Target: a minimum direct gap of 1.489 eV for AlInCu2O4 (P2/m), within 0.006 eV, set by biaxial strain in the (100) plane. Runs use r2SCAN in GPAW. Runs can be performed at -1, -0.5, 0, +0.5 and +1 % and at no other setting.

First run: 0 %, with 1.502 eV.

The result exceeds the target, and one run cannot show the way, so a run at +0.5 % follows. It yields 1.474 eV. Between the neighbouring settings 0 % and +0.5 %, the results pass the target 1.489 eV without either coming within the tolerance. Setting 0 % comes closest, with 1.502 eV. By linear interpolation the target would be reached at about +0.23 %.